The question is which biaxial strain in the (001) plane brings the band gap of LiC (Immm) to 2.91 eV, within 0.01 eV. It is answered with WC in SIESTA. The data set covers -0.8, 0, +0.8 and +1.6 % and no other settings.

At 0 %, the first run gives 2.98 eV. The result is above the target. A second run at +0.8 % shows the direction. It gives 3.04 eV. The last two runs give a linear estimate of about -0.93 %. The next run is at -0.8 %, the nearest available setting. It gives 2.91 eV. This matches the target of 2.91 eV within the tolerance. The search stops after three runs.